Crystals that contain germanium with a chosen density

Among 13 crystals that contain germanium, one is wanted with a density of 5.8 g/cm³, give or take 0.2 g/cm³. The density comes from PBE calculations in GPAW 26.7.0, run for one candidate at a time. Below is the mean atomic mass of each candidate, known beforehand.

| candidate | mean atomic mass (u) |
|---|---|
| Ta3Si4Ge2 (C222) | 88.94 |
| LuPdGe (P6_3mc) | 118.01 |
| Co3Pd3Si2Ge (P-6) | 69.43 |
| Ta2Mo2Si7Ge (P4mm) | 68.59 |
| MoGe2 (Pnma) | 80.40 |
| Si5Ge (I-4m2) | 35.51 |
| Ta4Ge3C (P-43m) | 119.21 |
| GeSnTeSe (P4mm) | 99.48 |
| SiGeSn2 (Pmm2) | 84.53 |
| GeAs3 (Im-3m) | 74.35 |
| Mo2Ge2SnC (P3m1) | 77.98 |
| MgCdGe2O6 (R3) | 37.80 |
| SiGe2PbO8 (P2) | 42.38 |

For crystals that contain germanium, earlier results point to a simple pattern: the mean atomic mass and the density tend to rise together. A higher mean atomic mass mostly means a higher density, and the choice follows from that.

The search starts with Ta2Mo2Si7Ge, which gives 7.9 g/cm³.

Too high. Moving to a lower mean atomic mass, the next choice is MgCdGe2O6 (37.80 u), which yields 5.8 g/cm³.

That matches 5.8 g/cm³ within the tolerance, so this crystal is the one sought, found after two runs.